The question for Mg3ZnSn2O8 (R-3m) is which strain along [0001] under uniaxial stress puts its volume per atom at 11.56 Å³, allowing 0.01 Å³ either way. We find out with rigid-ion Morse calculations in LAMMPS 22 Jul 2025. Calculations were possible only at -0.8, 0, +0.8 and +1.6 %.

The first run, at +1.6 %, gives 11.61 Å³. The value so far is too high. Since stretching a crystal usually gives it more volume, the next setting should lie on the side that corrects this, so we try 0 %, which gives 11.51 Å³. From the last two runs, a linear estimate gives about +0.80 %. We take the nearest available setting, +0.8 %, and obtain 11.56 Å³. The result is within the tolerance, so the search is complete after three runs in total.